Which of these 10 point defects in crystals that contain molybdenum has a substitution energy of 6.53 eV, within 0.10 eV? The substitution energy is calculated for one candidate at a time with PBEsol in Quantum ESPRESSO 7.5. We have the change in volume per atom for all candidates from earlier calculations. They are listed here.

```
candidate  crystal structure                      defect  change in volume (%)
TiMoC2                  R-3m   N-doped, cell of 28 atoms                −0.179
WMoO6                   P4mm  Ta-doped, cell of 32 atoms                 0.870
Al10WMo                 P312  Sn-doped, cell of 36 atoms                 1.546
TiMoN2              P6_3/mmc   W-doped, cell of 32 atoms                 0.155
AlPtMo6                 Pm-3  In-doped, cell of 32 atoms                 0.993
MoN                 P6_3/mmc  Pb-doped, cell of 32 atoms                 3.332
TaMo               CsCl type  Hf-doped, cell of 32 atoms                 0.399
TiMoCN                  P3m1  In-doped, cell of 36 atoms                 2.025
W3MoO12                   P4   V-doped, cell of 32 atoms                 1.141
MoSiC2                  P3m1  Ga-doped, cell of 32 atoms                 1.148
```

For point defects in crystals that contain molybdenum, the change in volume per atom and the substitution energy have mostly risen together in earlier results. So we pick candidates with that in mind.

We start with Ta-doped WMoO6 and get −0.57 eV.

That is below the target. A crystal with a larger change in volume per atom should help, so Pb-doped MoN (3.332 %) is next, giving 6.57 eV.

This is the one. No further candidates are needed.